Among 9 crystals that contain lead, we search for one with an elastic constant C13 of 37 GPa within 2 GPa, calculating each candidate separately with MACE-MPA-0 in MACE 0.3.16. Before starting, we collect the mean nearest-neighbour distance of each candidate from earlier calculations in a table.

| candidate | mean nearest-neighbour distance (Å) |
|---|---|
| CaSn2PbO6 (P4/mmm) | 2.20 |
| ZnPb6Se7 (R-3m) | 3.03 |
| CdPb3Te4 (R-3m) | 3.21 |
| La2MgPb (P6_3/mmc) | 3.04 |
| HgPbTe2 (R-3m) | 3.14 |
| Ca3Li3CdPb (R-3m) | 3.37 |
| CuPbO2 (P4/mmm) | 2.16 |
| CuPbTe2 (P4/mmm) | 3.07 |
| Zn2GePbO6 (R3) | 1.98 |

Earlier results for crystals that contain lead show that those with a larger mean nearest-neighbour distance mostly have a lower elastic constant C13. This guides the choice of the next candidate.

A first calculation on CdPb3Te4 returns 30 GPa.

To bring the value up, the next candidate has a smaller mean nearest-neighbour distance: CuPbTe2 (3.07 Å). It returns 25 GPa.

Against the rule of thumb, the result for CuPbTe2 moved away from the target, so mean nearest-neighbour distance is not all that counts. The search continues. As the value falls short of the target, the next candidate should have a smaller mean nearest-neighbour distance. This is ZnPb6Se7, at 3.03 Å, which gives 38 GPa.

Here we have found the crystal in question, and no further run is needed.